The question is at which pressure the minimum direct gap of ZrHfO4 (Pc) reaches 3.797 eV, to within 0.030 eV. We answer it by calculation with PBEsol in GPAW 26.7.0. We should keep in mind that runs can only be made at the following settings: 0, 2.5, 5, 7.5 and 10 GPa.

We begin at 2.5 GPa and obtain 3.869 eV.

That is too high, and from one run we cannot tell which way to go. So we try 0 GPa as well, which gives 3.802 eV.

That meets the tolerance, and we can stop after two runs.